Target: a maximum zone-centre phonon frequency without LO shift of 570.08 cm⁻¹ ± 20.00 cm⁻¹, among 14 crystals of space group R-3m. Each maximum zone-centre phonon frequency without LO shift is calculated individually with PET-OMat-S+D3(BJ) in UPET 0.3.1.

Known values of volume per atom from earlier calculations are collected here for all candidates.

| candidate | volume per atom (Å³) |
|---|---|
| Bi2Te3 | 33.847 |
| Zr3Si3N8 | 10.872 |
| NaRuO2 | 10.724 |
| MgI2 | 33.544 |
| NaNdS2 | 23.532 |
| CsPt2Te3 | 32.066 |
| P2Se3 | 20.492 |
| Sb2Se3 | 26.458 |
| InAgO2 | 14.990 |
| Sc2AlInN4 | 10.845 |
| Bi2Se3 | 28.350 |
| SrMgSe2 | 24.688 |
| MgGa2Se4 | 24.103 |
| Bi2S3 | 25.547 |

Among crystals of space group R-3m, a larger volume per atom has mostly gone with a lower maximum zone-centre phonon frequency without LO shift in earlier results. The search uses this to pick candidates.

The first candidate is Sc2AlInN4, with a maximum zone-centre phonon frequency without LO shift of 669.86 cm⁻¹. That is too high, so a crystal with a larger volume per atom comes next: InAgO2, with a volume per atom of 14.990 Å³. It gives 583.18 cm⁻¹. This crystal meets the target of 570.08 cm⁻¹ within tolerance, so the search stops.